This search varies the strain along [100] under uniaxial stress for MnSn2 (I4/mcm). The target transverse strain is −0.073 %, within 0.020 %. Each run is a calculation with PET-OMat-S in UPET 0.3.1. Calculations can be done at -1, -0.5, +0.5 and +1 % and at no other setting.

At −0.5 %, the first run gives 0.099 %. The value so far is too high. Since a crystal that is stretched in one direction usually shrinks across it, the next setting is +1 %. It gives −0.140 %. The last two runs define a straight line. It meets the target near +0.58 %. The closest setting is +0.5 %, which gives −0.076 %. The target −0.073 % is met within the tolerance. The search ends here.